**Finding a target Young's modulus among crystals of space group R3 that contain oxygen**

I want to find which of 17 crystals of space group R3 that contain oxygen has a Young's modulus of 211 GPa, within 5 GPa. I calculate the Young's modulus for one candidate at a time with MACE-MPA-0 in MACE.

The volume per atom for every candidate is known from previous runs. Here they are:

| candidate | volume per atom (Å³) |
|---|---|
| Na2NbSbO6 | 13.547 |
| Ti2GaCuO6 | 10.557 |
| AlInSn2O6 | 12.757 |
| Mg2TiGeO6 | 10.357 |
| BaCdSn2O6 | 15.017 |
| Y2GaInO6 | 13.197 |
| LaRu2BiO6 | 12.711 |
| Zn3TeO6 | 11.229 |
| Gd3GaO6 | 13.925 |
| LaSc2AlO6 | 12.244 |
| Zn2Cd2GeSn3O12 | 12.289 |
| Mg2ZrHfO6 | 11.940 |
| MgCdGe2O6 | 10.903 |
| LuYScAlO6 | 12.105 |
| MgCdGeSnO6 | 11.322 |
| Li2ZrMoO6 | 11.260 |
| Na3LiNb2Sb2O12 | 11.891 |

I go by a trend among crystals of space group R3 that contain oxygen: a larger volume per atom usually comes with a lower Young's modulus.

For BaCdSn2O6, the first candidate, the result is 98 GPa. Below target. Next candidate: Mg2ZrHfO6, volume per atom 11.940 Å³, which is smaller. It gives 183 GPa. By a straight line through the last two points, the target lies at a volume per atom of about 10.926 Å³. Of the candidates left, MgCdGe2O6 is closest with 10.903 Å³. It gives 189 GPa. Too low. I moved to Mg2TiGeO6, whose volume per atom is smaller (10.357 Å³), and got 210 GPa. This is within tolerance, so the search ends here after four runs.